The question here is at which biaxial strain in the (001) plane the minimum direct gap of ZrSnPb2O6 (Pmm2) reaches 2.74 eV, within 0.01 eV. Calculations with PBEsol in VASP answer it. Since the calculations can only be done at -1, 0, +1 and +2 %, the question really comes down to which of these settings gets closest.

A first run at 0 % gives 2.71 eV.
Since the result falls short and one run says nothing about the direction, the next step is simply a test at -1 %. That gives 2.75 eV.
That is within the tolerance, so the search stops here.